The question here is which of 12 crystals that contain selenium has a maximum zone-centre phonon frequency without LO shift of 146.3 cm⁻¹ to within 10.0 cm⁻¹. We calculate the maximum zone-centre phonon frequency without LO shift candidate by candidate with PBE, using the unnamed plane-wave code. For reference, the table below lists the volume per atom of each candidate, taken from earlier calculations.

| candidate | volume per atom (Å³) |
|---|---|
| Zn2TeSe (P-4m2) | 26.5 |
| BaSnSeO2 (P4/mmm) | 20.0 |
| ZnAl2Se4 (I-4) | 24.8 |
| CoAuSe2C2 (Pc) | 13.8 |
| YNbSe2O2 (P-4m2) | 19.2 |
| AlCuSiSe4 (I-4) | 23.3 |
| Mg2Zn3Te3Se2 (R3m) | 28.6 |
| SrEuSe2 (P4/mmm) | 30.0 |
| Zr2Ge2SeO (P4mm) | 17.4 |
| InCuSe2 (P-4m2) | 25.4 |
| BaSe (rock salt) | 36.9 |
| SnPb2Te2Se (P-3m1) | 32.7 |

In earlier results for crystals that contain selenium, candidates with a larger volume per atom mostly had a lower maximum zone-centre phonon frequency without LO shift, so we let the volume per atom steer the search.

First in line is Mg2Zn3Te3Se2. Its maximum zone-centre phonon frequency without LO shift is 306.8 cm⁻¹. Since the value is too high, the next candidate should have a larger volume per atom. We chose BaSe, with 36.9 Å³, and found 99.4 cm⁻¹. From a linear estimate based on the last two results, the target corresponds to a volume per atom near 35.0 Å³. The closest remaining candidate is SnPb2Te2Se (32.7 Å³), which yields 132.1 cm⁻¹. The last two results, joined by a straight line, suggest a volume per atom of about 30.9 Å³. Among the remaining crystals, SrEuSe2 with 30.0 Å³ is closest. Its result is 150.5 cm⁻¹. That result lies within the tolerance, which makes this crystal the one sought. The search took four runs in total.